We're searching for the share of Sn replaced by Si that gives HfSn3O8 (Pmmm) a formation energy of −2.7719 eV/atom, plus or minus 0.0400 eV/atom, by running MACE-MPA-0 in MACE 0.3.16 at several settings. The set of possible runs is limited to 0, 33.3, 66.7 and 100 %.

At 33.3 %, the first calculation comes out at −2.3849 eV/atom. That's over the target, and a single run doesn't show the direction. So we try 100 %, and that gives −2.8463 eV/atom. Since the target falls between what we got at 33.3 % and at 100 %, the next run is at 66.7 %, in between. That gives −2.6370 eV/atom. Here we run out of settings. The target, −2.7719 eV/atom, falls between the results for 66.7 % and 100 %, which sit next to each other in the list, yet both miss the tolerance. The nearest is 100 % with −2.8463 eV/atom, and a linear estimate between them puts the target at roughly 88 %.